## Screening of crystals that contain aluminium for a target effective electron mass

Sought: which of 14 crystals that contain aluminium has an effective electron mass of 0.58 mₑ, within 0.03 mₑ. The effective electron mass is calculated with LDA in CP2K, one candidate at a time.

Known band gap of the candidates, from previous calculations:

```
candidate    structure  band gap (eV)
YAl3In2N6           Cm          1.634
Al4GaSb5           R3m          0.729
Al2GaF9          P-3m1          6.184
GaAlN2           P-4m2          3.034
ScAl2InN4         P3m1          1.686
Al2BBiO6            C2          3.331
AlGaIn2AsP3       Amm2          0.679
AlGaCdTe4          I-4          1.255
InAlN2             R3m          0.981
AlGa2SbAs2        Imm2          0.483
ScAl2N3          I-4m2          2.318
ScAlO3             R3m          2.623
Al8Te3Se3S2       P3m1          0.643
AlGaInAs3         Imm2          0.474
```

Among crystals that contain aluminium, a larger band gap has mostly gone with a larger effective electron mass in earlier results. The choice is guided by this.

For ScAl2N3, taken first, the effective electron mass is 0.45 mₑ. The value lies below the target. A larger band gap is therefore sought, and GaAlN2, at 3.034 eV, gives 0.28 mₑ. Against the rule of thumb, GaAlN2 moved the result away from the target. Clearly the band gap is not the only factor, and the search goes on. Since the last value falls short of the target, a candidate with a larger band gap is chosen. Al2GaF9 (6.184 eV) gives 0.57 mₑ. The crystal sought has been found.